The question addressed is which strain along [010] under uniaxial stress gives SiGeN2O (Cm) a band gap of 3.22 eV to within 0.01 eV. The answer comes from a series of PBE calculations in GPAW 26.7.0. Calculations are limited to a fixed set of settings, namely -3, -1.5, 0, +1.5 and +3 %.

The first run, at 0 %, gives 3.31 eV.

Because the result is too high and one run cannot tell which way to go, −3 % is tried as a second setting, giving 3.40 eV.

The linear estimate from the last two runs is about +3.0 %. Taking the nearest available setting, +3 %, the calculation gives 3.10 eV.

With the target enclosed by the runs at 0 % and +3 %, a setting in between, +1.5 %, is chosen next. It gives 3.22 eV.

The value is close enough to the target, and the workflow ends the search at this point.